This brief records a search for the share of B replaced by Al that brings the formation energy of Mg3B2S6 (Pnnm) to -1.322 eV/atom, to within 0.020 eV/atom, using PET-MAD-S 1.6 as implemented in UPET 0.3.1. Results can be obtained at 0, 25, 50, 75 and 100 %. Intermediate or additional settings are not available.

The first run, at 75 %, gives -1.409 eV/atom. A second run is needed to find the direction, the first value being too low. It is made at 50 % and gives -1.315 eV/atom. This lies within the tolerance, and the search ends here.